## Dependence of the mean nearest-neighbour distance of WMoSi4 (C2/m) on the biaxial strain in the (001) plane

The question here is which biaxial strain in the (001) plane gives WMoSi4 (C2/m) a mean nearest-neighbour distance of 2.6040 Å, within 0.0030 Å. It is answered by a series of PET-OMAD-S calculations in UPET 0.3.1. Calculations are available only at the settings -2, -1, 0, +1 and +2 %.

A first calculation at 0 % gives a value of 2.5918 Å. The value so far is too low. Since stretching a crystal usually moves its atoms apart, the next run used +2 %, which gave 2.6127 Å. A straight line through the last two runs reaches the target at about +1.2 %. The nearest available setting is +1 %, which gives 2.6040 Å. This is close enough to the target of 2.6040 Å, and the search stops.